# Selecting a crystal from films that contain silicon by its work function

A work function of 4.75 eV, within 0.05 eV, is the target. The 10 candidates are films that contain silicon, and each is calculated individually with PBEsol in Quantum ESPRESSO. The table below lists the mean nearest-neighbour distance for each candidate. The values come from earlier calculations.

| candidate | crystal structure | film | mean nearest-neighbour distance (Å) |
|---|---|---|---|
| NiPdSi2(010) | Pmn2_1 | 5.4 Å | 2.3265 |
| SiGePbC(11-20) | R3m | 5.7 Å | 2.0738 |
| LaSi(010) | Pnma | 7.9 Å | 2.7431 |
| PdSi(001) | P2_13 | 4.8 Å | 2.4603 |
| Ta2MoSi6(001) | C222 | 19.6 Å | 2.5431 |
| NbSi2(0001) | P6_422 | 6.6 Å | 2.5788 |
| TiVSi2(100) | Immm | 3.4 Å | 2.4939 |
| TiNiSi(001) | Pnma | 3.5 Å | 2.3191 |
| CoNiSiGe(110) | Pmm2 | 8.9 Å | 2.3142 |
| V2SiS2N2(11-20) | P-6m2 | 7.5 Å | 1.9609 |

Earlier results for films that contain silicon point to a relation between mean nearest-neighbour distance and work function. A larger mean nearest-neighbour distance mostly comes with a smaller work function. The search is guided by this relation. The search starts with Ta2MoSi6(001), which gives 4.04 eV. Being below the target, this calls for a candidate with a smaller mean nearest-neighbour distance. CoNiSiGe(110), at 2.3142 Å, gives 4.85 eV. A straight line through the last two points indicates a mean nearest-neighbour distance of about 2.3425 Å, and NiPdSi2(010), whose mean nearest-neighbour distance of 2.3265 Å is the nearest among the rest, returns 4.96 eV. With NiPdSi2(010), the search moved away from the target despite the rule of thumb. The mean nearest-neighbour distance is only part of the picture. Since the result is too high, PdSi(001) is chosen next for its larger mean nearest-neighbour distance of 2.4603 Å. It yields 4.75 eV. The result meets the target of 4.75 eV within the tolerance. This crystal is the one sought, and the search ends after four runs.